The question is which of 11 films that contain gallium has an ionisation energy of 5.55 eV, within 0.03 eV. We calculate the ionisation energy one candidate at a time, with r2SCAN in GPAW. The geometry of each crystal comes from an earlier relaxation with PBEsol. From earlier calculations we already know the band gap of every candidate. They are collected here.

| candidate | crystal structure | film | band gap (eV) |
|---|---|---|---|
| Ga3As2P(100) | Imm2 | 7.9 Å | 1.341 |
| GaP(110) | zinc blende | 5.8 Å | 0.614 |
| GaAlAs2(11-20) | P3m1 | 10.0 Å | 1.634 |
| GaCuSe2(110) | I-42d | 3.9 Å | 2.121 |
| Al2GaP3(010) | Imm2 | 17.4 Å | 1.462 |
| Ga4InAs5(100) | I-4 | 9.1 Å | 1.032 |
| Al2GaIn2P5(010) | Cm | 4.0 Å | 2.274 |
| Al2GaInP4(010) | Cm | 3.9 Å | 2.344 |
| GaBi(110) | – | 9 Å, Bi at the surface | 0.279 |
| Al2Ga3AsP4(010) | Cm | 7.8 Å | 1.520 |
| GaInAsN(11-20) | P3m1 | 7.5 Å | 0.877 |

Among films that contain gallium, a larger band gap has mostly gone with a higher ionisation energy in earlier results. We use this to decide which candidate to try.

The first candidate is Ga3As2P(100), and its ionisation energy comes out as 5.36 eV.

Since the value is too low, we pick a candidate with a larger band gap. That is GaAlAs2(11-20), at 1.634 eV, which yields 5.56 eV.

The search is complete after two runs, since this crystal meets the requirement.